## Locating the strain along [001] under uniaxial stress at which TiNbSi4 (F222) reaches a set density

For TiNbSi4 (F222), we look for the strain along [001] under uniaxial stress at which the density equals 4.933 g/cm³ to within 0.005 g/cm³. Each run uses PBEsol in CP2K. Only the settings -1.5, -0.75, 0, +0.75 and +1.5 % can be computed, and the search is restricted to them.

The search begins at +1.5 %, which gives 4.867 g/cm³. So far the result is too low. It is known that stretching a crystal usually lowers its density. This points to 0 % as the next setting, which yields 4.912 g/cm³. A linear estimate from the last two runs puts the target near -0.70 %. We run at -0.75 %, the closest available setting, and obtain 4.935 g/cm³. This is within the tolerance, so the search stops here.

All runs so far are collected below in the order they were carried out.

| strain (%) | density (g/cm³) |
|---|---|
| 1.5 | 4.867 |
| 0 | 4.912 |
| -0.75 | 4.935 |